Which of the crystals that contain aluminium has the density we want

We search 12 crystals that contain aluminium for a density of 6.034 g/cm³, within 0.200 g/cm³, calculating one candidate at a time with PBEsol in the unnamed plane-wave code.

Here is the mean atomic mass for all the candidates, known before we begin:

| candidate | structure | mean atomic mass (u) |
|---|---|---|
| TiAl2Cu | P4/mmm | 41.34 |
| Ti3Al2WC2 | P3m1 | 50.68 |
| ScAl3O6 | R-3 | 22.19 |
| AlB3As3N | P3m1 | 37.27 |
| Al3InO6 | R-3 | 29.18 |
| TiAlNiRu | P4mm | 58.65 |
| Y2AlFe2Sb | Amm2 | 73.04 |
| AlWSeS3 | Amm2 | 64.33 |
| TaAl | P-3m1 | 103.97 |
| Sc4Al3Ru | Im-3m | 45.23 |
| Al4CuIr5 | P4/mmm | 113.26 |
| Al4Ga2Sb3As3 | Pm | 69.79 |

Earlier results for crystals that contain aluminium show that those with a higher mean atomic mass mostly have a higher density. We use that to pick which candidate to try.

We begin with TiAlNiRu and get 7.415 g/cm³. That is too high, so we pick a crystal with a lower mean atomic mass: Sc4Al3Ru, at 45.23 u, which gives 4.174 g/cm³. A straight line through the last two results puts the target at a mean atomic mass of about 52.93 u. Of the crystals left, Ti3Al2WC2 comes nearest, at 50.68 u, and gives 6.301 g/cm³. So here is where the search ends. The results so far and the rule we follow put the mean atomic mass we want between 45.23 u and 50.68 u, but none of the untried candidates falls in that window. The closest we get is Ti3Al2WC2's, at 6.301 g/cm³.